## The strain along [11-20] under uniaxial stress that gives GaAlP2 (P3m1) a chosen band gap

The target is a band gap of 1.913 eV for GaAlP2 (P3m1), within 0.010 eV. The setting to vary is strain along [11-20] under uniaxial stress. Each run uses G0W0@PBE in ABINIT. The geometries were not relaxed in this step. They had been relaxed with PBEsol before. The settings at which a calculation may be performed are restricted to -3, -2, -1 and 0 %.

At 0 %, the first run yields 2.210 eV. The first run used a setting at one end of the range. Its result was too high. Only settings on one side remain. The next run uses -1 %. It gives 2.120 eV. A linear estimate puts the target near -3.3 %. The nearest setting available is -3 %. There the result is 1.919 eV. The target is met within the tolerance. That ends the search after three runs.